We want to find the thickness of a film with (11-20) faces at which Mg2Cd2TeSe3 (P3m1) has a mean nearest-neighbour distance of 2.582 Å, give or take 0.001 Å. To get there, we run PET-MAD-S 1.6 in UPET. Keep in mind that the choices are 4.4, 6.6, 8.8 and 11 Å. We can't do a run at any other setting.

We start at 4.4 Å and get 2.563 Å. Too low on the first try, and that was at the end of the range, so there is nothing further in that direction. We go to 8.8 Å, which comes out at 2.585 Å.

With the target between the runs at 4.4 Å and 8.8 Å, 6.6 Å is the natural next step. It gives 2.582 Å. That's within the tolerance of the target, so we can stop here.